Among 10 crystals that contain barium, which has a formation energy of -1.7416 eV/atom, within 0.1000 eV/atom? We calculate the formation energy for one candidate after another with PBE in VASP.

The mean atomic mass is already known for each candidate:

| candidate | mean atomic mass (u) |
|---|---|
| BaSrCl2F2 (R-3m) | 55.64 |
| BaSr3Ta2In2O12 (I4mm) | 59.19 |
| BaMn3Sn6 (Cmcm) | 101.44 |
| CsBaSb4 (Pm) | 126.21 |
| Ba2NbFeO6 (Amm2) | 51.94 |
| Cs2BaSi4 (Ima2) | 73.64 |
| Ba2TlCuO5 (P4/mmm) | 69.18 |
| Ba2Au3Bi3O8 (R32) | 101.28 |
| BaSrZr2O6 (Imm2) | 50.34 |
| BaCdAsF (P4/nmm) | 85.92 |

The choice is guided by a trend seen in earlier results for crystals that contain barium: a higher mean atomic mass mostly comes with a higher formation energy.

We begin with BaSrCl2F2 and obtain -3.0257 eV/atom. The result falls short of the target. We therefore choose BaCdAsF, whose mean atomic mass is higher (85.92 u), and obtain -1.8504 eV/atom. The result is below target, so a higher mean atomic mass is called for. Ba2Au3Bi3O8 has 101.28 u and comes out at -1.0024 eV/atom. The search stops here after three runs. The rule and the data collected up to this point place the mean atomic mass of the wanted crystal between 85.92 u and 101.28 u, and none of the remaining candidates falls in that range. Of all results, BaCdAsF's value of -1.8504 eV/atom came closest.